GPAW calculations with HSE06@PBE guide the search. The target is a minimum direct gap of 3.27 eV for MgCdSeS (P3m1), within 0.04 eV. We vary the thickness of a film with (11-20) faces. We take the structures as relaxed with PBEsol. We can run the calculation only at 4.2, 8.3, 12.5 and 16.7 Å.

At 4.2 Å the calculation gives 3.72 eV. The first run used a setting at one end of the range and gave a value that is too high. Only settings on one side remain. The next run therefore uses 12.5 Å, which gives 3.08 eV. Between 4.2 Å and 12.5 Å the value crosses the target. At 8.3 Å, inside this range, we find 3.27 eV. We are within the tolerance now, and the search stops after three runs.